Using PET-OMat-S in UPET 0.3.1, the biaxial strain in the (0001) plane is varied until the mean nearest-neighbour distance of AlGaO3 (R-3) lies within 0.0030 Å of 1.8675 Å. The available settings were limited to -3, -1.5, 0, +1.5 and +3 %.

At 0 %, the first run yields 1.8988 Å. It is known that stretching a crystal usually moves its atoms apart. With the current value too high, this points to −1.5 %, and the result there is 1.8828 Å. From a linear estimate through the last two runs, the target lies near −2.9 %, so the next run is at −3 %, the closest setting available. It gives 1.8670 Å. Here the target of 1.8675 Å is met within the tolerance, after three runs in total.